**Crystals of space group Fm-3m with a target mean nearest-neighbour distance: a computational search**

A crystal with a mean nearest-neighbour distance of 2.933 Å within 0.030 Å is sought among 13 crystals of space group Fm-3m. The calculations, performed one candidate at a time, employ PET-MAD-S 1.6 in UPET 0.3.1. Known values of mean atomic mass for the candidates are given below.

```
candidate   mean atomic mass (u)
Rb2AgPdF6                     50
Cs2AgPCl6                     62
Cs2AgSbCl6                    71
MgZnTl2H6                     50
Ca3In                         59
KNa2AlF6                      23
Ti6Ni16Ge7                    60
Mg3WS6                        45
Cs2AuAsBr6                   102
SrCaSn2O6                     46
K2PtCl6                       54
InAu3                        176
Cs2RbBiF6                     67
```

As earlier results for crystals of space group Fm-3m show, candidates whose mean atomic mass is higher usually have a mean nearest-neighbour distance that is larger as well. The search is steered by this trend.

1. The search starts with Cs2AgPCl6, which gives 2.706 Å.
2. This result is too low, so a crystal with a higher mean atomic mass is chosen next: Cs2RbBiF6, with a mean atomic mass of 67 u. It gives 2.537 Å.
3. For Cs2RbBiF6, the value departed from the target against expectation, so the mean atomic mass alone does not determine the outcome. The search proceeds nonetheless. With the result too low, Cs2AuAsBr6 is selected for its higher mean atomic mass (102 u). Its calculated value is 2.913 Å.

Accordingly, this is the crystal in question, and the search ends here.